**Setting share of Y replaced by Sc to reach a given density in YCu (CsCl type)**

Target: density of YCu (CsCl type) at 5.520 g/cm³ ± 0.040 g/cm³. Variable: share of Y replaced by Sc. Method r2SCAN, program unnamed. Runs are available only at 0, 25, 50, 75 and 100 %.

At 25 %: 5.925 g/cm³. Too high. One run does not show the direction, so a second run at 50 %: 5.742 g/cm³. From a linear fit to the last two runs, target near 80 %. Closest setting 75 % gives 5.542 g/cm³. The result is close enough to 5.520 g/cm³. Search ends.